At which thickness of a hydrogen-capped film with (10-10) faces does the ionisation energy of GeC (wurtzite) come to 4.820 eV, within 0.007 eV? We answer this with HSE06@PBE calculations in GPAW. Before these calculations, we relax the crystal structures with PBE. Runs are available at 8.4, 11.3, 14.1 and 16.9 Å and at no other setting.

The first run, at 8.4 Å, gives 4.966 eV.

The opening run at the edge of the range returns a value above the target. That leaves settings on one side only, and 14.1 Å comes next, with a result of 4.849 eV.

Still short of the target, we push on in the same direction to 16.9 Å, which gives 4.823 eV.

This falls inside the tolerance, and no further run is needed.